Searching crystals of space group P3m1 for a set maximum zone-centre phonon frequency without LO shift

Among 9 crystals of space group P3m1, the aim was a maximum zone-centre phonon frequency without LO shift of 811.8 cm⁻¹ to within 20.0 cm⁻¹. Each candidate was calculated in turn with r2SCAN+D3(BJ) in the unnamed plane-wave code.

Each candidate's mean nearest-neighbour distance, taken from earlier calculations, is given in the table.

```
candidate  mean nearest-neighbour distance (Å)
Al3AsP2                                 2.3746
W2MoS6                                  2.4029
GaIn3Se3S                               2.5682
YScInN3                                 2.3105
Mo4Se3S5                                2.4430
PtSnS4                                  2.4743
PTeI                                    2.7846
GeC                                     1.9701
MgGeN2                                  1.8664
```

Among crystals of space group P3m1, earlier results had shown that the maximum zone-centre phonon frequency without LO shift was mostly lower where the mean nearest-neighbour distance was larger. We used this to pick candidates. We started with MgGeN2, which gave 845.7 cm⁻¹. Since the result was too high, we chose GeC, with a larger mean nearest-neighbour distance of 1.9701 Å. It gave 799.3 cm⁻¹. This was the crystal being looked for, and the search ended there.